Looking for the biaxial strain in the (001) plane that puts the mean nearest-neighbour distance of LaRhGe3 (I4mm) at 2.580 Å to within 0.001 Å, using r2SCAN calculations in GPAW. The available settings are limited to -1, 0, +1 and +2 %, and the answer must be sought among these.

Starting point 0 %, result 2.590 Å.
With the value too high and knowing that stretching a crystal usually moves its atoms apart, we step over to −1 %. That run gives 2.580 Å.
That is within the tolerance, so the search stops here after two runs.